The task: find one of 9 silicon vacancies whose defect formation energy is 2.40 eV, within 0.20 eV. We calculate candidates one by one with SevenNet-0 in SevenNet 0.13.0. The table below shows the outward shift of the neighbours for each candidate, taken from earlier calculations.

| candidate | crystal structure | defect | mean outward shift of neighbours (Å) |
|---|---|---|---|
| SiGe3 | P3m1 | Si vacancy (site 2 of 2), cell of 31 atoms | -0.231 |
| ZrHfSi2O8 | I-4m2 | Si vacancy (site 2 of 2), cell of 35 atoms | 0.081 |
| Si5Ge7 | Cm | Si vacancy (site 4 of 5), cell of 35 atoms | -0.547 |
| Si5Ge | P3m1 | Si vacancy (site 7 of 10), cell of 35 atoms | -0.172 |
| Si3N4 | Fd-3m | Si vacancy (6-fold site), cell of 27 atoms | 0.131 |
| Si3H | – | Si vacancy (site 3 of 3), sheet, cell of 31 atoms | -0.299 |
| ZrHfTi2Si8 | Pm | Si vacancy (site 6 of 8), cell of 23 atoms | -0.089 |
| NbWSi2C4 | P3m1 | Si vacancy (site 1 of 2), cell of 31 atoms | 0.160 |
| Si3Ge4 | R3m | Si vacancy (site 2 of 6), cell of 41 atoms | -0.230 |

Earlier data on silicon vacancies show a trend. Those with a larger outward shift of the neighbours mostly also have a higher defect formation energy. We let this trend guide the search. The Si vacancy in Si5Ge7 goes first. It gives 1.27 eV. We need a higher value, so we move to a larger outward shift of the neighbours. The Si vacancy in Si3H has -0.299 Å and gives 2.19 eV. Fit a straight line to the last two results. The target sits at an outward shift of the neighbours of about -0.242 Å. The Si vacancy in SiGe3, with -0.231 Å, is the best match left and yields 1.32 eV. The Si vacancy in SiGe3 breaks the rule of thumb. Its result moves away from the target. The outward shift of the neighbours alone does not decide. We continue. We need a higher value, so we move to a larger outward shift of the neighbours. The Si vacancy in Si5Ge has -0.172 Å and gives 2.29 eV. This crystal fits the target of 2.40 eV. We end the search here.